Biaxial strain in the (010) plane and the density of TiVSi2 (Pmm2)

This search looked for the biaxial strain in the (010) plane that brought the density of TiVSi2 (Pmm2) to 4.656 g/cm³, within 0.007 g/cm³, using MACE-MPA-0 calculations in MACE 0.3.16. Only -1.2, 0, +1.2 and +2.4 % were available as settings for the runs.

A first run was made at 0 %, giving 4.703 g/cm³. At this point the result was too high. It is known that stretching a crystal usually lowers its density, so the search moved to +1.2 %. This gave 4.655 g/cm³. That value was close enough to 4.656 g/cm³, and the search stopped there, having taken two runs. Between the runs, interpolation gave about +1.18 % as the setting for exactly 4.656 g/cm³.